### Fe2Ni (I4/mmm) and the thickness of a film with (001) faces needed for a target density of states near the Fermi level

At which thickness of a film with (001) faces does the density of states near the Fermi level of Fe2Ni (I4/mmm) reach 0.870 states/eV per atom, within 0.008 states/eV per atom? Calculations with PW91 in FLEUR MaX-R8.1 answer this. The structures come from an earlier relaxation with PBE. Only the settings 5.5, 11.1, 16.6 and 22.2 Å are available for calculation.

The first run, at 11.1 Å, gives 0.941 states/eV per atom.

That is too high, and one run does not show which way to go, so we try 16.6 Å. It gives 0.889 states/eV per atom.

The direction is right, the distance not yet. At 22.2 Å, the value is 0.870 states/eV per atom.

That is within the tolerance, so the search stops here.